Find the strain along [1-100] under uniaxial stress for which the transverse strain of MoN (WC type) equals -0.346 %, within 0.040 %. The calculations use PBEsol and run in VASP 6.6.1. The allowed settings are -2, -1, +1 and +2 %. We cannot run a calculation at any other setting.

First, a run at -2 %. This gives 0.458 %. We have a value that is too high. It is known that a crystal that is stretched in one direction usually shrinks across it. This points to +1 % as the next setting. That run gives -0.216 %. Fit a straight line to the last two points. The target falls at about +1.6 %. So the next run is at +2 %. It gives -0.434 %. The answer is that no available setting works. The target -0.346 % lies between the results of the neighbours +1 % and +2 %, and both are outside the tolerance. The closest is +2 %, giving -0.434 %. A straight line through the two results reaches the target near +1.6 %.